Screening crystals that contain zinc by band gap

The question was which of 16 crystals that contain zinc has a band gap of 1.41 eV, within 0.10 eV. I calculated the band gap one candidate at a time with TPSS in VASP 6.6.1. Before these calculations, I relaxed the structures with PBE.

The table gives the mean atomic mass, known beforehand, for each candidate.

```
candidate      structure  mean atomic mass (u)
ZnO            rock salt                 40.69
La2Ti3ZnO10        I-4m2                 40.42
ZnCr2S4           spinel                 42.52
MgZn4O5              R3m                 36.58
ZnCr2O4           spinel                 33.34
ZnSiP2             I-42d                 38.85
ZnSn3S4             R-3m                 68.72
ZnS          zinc blende                 48.72
ZnS             wurtzite                 48.72
Cu2ZnSnSe4           I-4                 78.38
Mg3ZnO4             C2/c                 25.29
HfTa2ZnO8             P2                 61.15
ZnCdO2             P-4m2                 52.45
MgZn2Cd2Te5         C2/m                101.79
ZnFe6Sn             P2/m                 64.89
ZnPtSe2            P-3m1                104.60
```

Among crystals that contain zinc, a higher mean atomic mass has mostly gone with a smaller band gap in earlier results. That steered which candidate I picked next. Starting with ZnFe6Sn, I got a band gap of 0.00 eV. With the result too low, ZnSiP2 came next because of its lower mean atomic mass (38.85 u). It gave 1.41 eV. That matches the target of 1.41 eV, so the search among the crystals ended here after two runs.